# A search among crystals of four elements for a prescribed formation energy

Sequential PBEsol calculations in VASP 6.6.1 are used to identify, among 9 crystals of four elements, a crystal with a formation energy of -0.5354 eV/atom within 0.0600 eV/atom.

The mean atomic mass of each candidate is known beforehand and listed below.

| candidate | structure | mean atomic mass (u) |
|---|---|---|
| ZnHgPb2S4 | Cm | 101.08 |
| Mn2FeNi12Pd | Pmmm | 61.03 |
| AlIn6As2P5 | I4mm | 72.90 |
| Sr2H3NO6 | P-62m | 24.02 |
| NiPdSiGe | P2_1/m | 66.46 |
| Zn2HgSe2S | I-4m2 | 86.89 |
| InAgSnO4 | Pmc2_1 | 57.91 |
| Cs3Mn2CrF12 | Amm2 | 43.81 |
| MnCoIrSi | F-43m | 83.54 |

Previous results for crystals of four elements establish a tendency for the formation energy to be higher where the mean atomic mass is higher. The search makes use of this. The search starts with Sr2H3NO6: -1.6783 eV/atom. The last value lies below the target. Moving to a higher mean atomic mass, InAgSnO4 (57.91 u) is calculated, and -1.2183 eV/atom is obtained. The result is too low. Next is a crystal with a higher mean atomic mass: AlIn6As2P5, with 72.90 u. It gives -0.0558 eV/atom. A linear estimate in mean atomic mass gives about 66.72 u. The best match left is NiPdSiGe (66.46 u), with -0.5066 eV/atom. This crystal meets the criterion. The search ends after four runs.